### Search for a prescribed minimum direct gap among crystals that contain nitrogen

Which of 11 crystals that contain nitrogen has a minimum direct gap of 4.66 eV, within 0.10 eV? We calculate the minimum direct gap one candidate at a time with G0W0@LDA in ABINIT. The underlying crystal structures were obtained by relaxation with PBEsol.

The table gives the known mean atomic mass of every candidate.

| candidate | mean atomic mass (u) |
|---|---|
| ScN (zinc blende) | 29 |
| CaBe2N2 (P-3m1) | 17 |
| AlIn2N3 (P3m1) | 50 |
| Sc2GaN3 (P-3m1) | 34 |
| AlGaInN3 (P3m1) | 42 |
| GaAlN2 (P3m1) | 31 |
| ScGaInN3 (P3m1) | 45 |
| Al2GaN3 (P3m1) | 28 |
| Sc2AlN3 (P-3m1) | 26 |
| Be2CdN2 (P-3m1) | 32 |
| YAlGaN3 (P3m1) | 38 |

Guided by earlier results, in which crystals that contain nitrogen with a higher mean atomic mass mostly show a smaller minimum direct gap, the search proceeds accordingly.

We start with Sc2GaN3, whose minimum direct gap comes out as 3.12 eV. Too low. A lower mean atomic mass is needed, so CaBe2N2 (mean atomic mass 17 u) is calculated, giving 4.72 eV. With this result, the crystal matching 4.66 eV is found.